**Finding the right thickness of a film with (10-10) faces for a chosen mean nearest-neighbour distance in NiS (NiAs type)**

We want the thickness of a film with (10-10) faces at which NiS (NiAs type) has a mean nearest-neighbour distance of 2.338 Å, to within 0.001 Å, and we find it with PBE calculations in VASP. Runs are possible at 6, 9, 11.9 and 14.9 Å, and at no other settings.

To begin with, a run at 11.9 Å gives 2.341 Å.

That lies above the target. To see which way to go, a second run is made at 9 Å, and it gives 2.338 Å.

With this result inside the tolerance, the search is complete after two runs.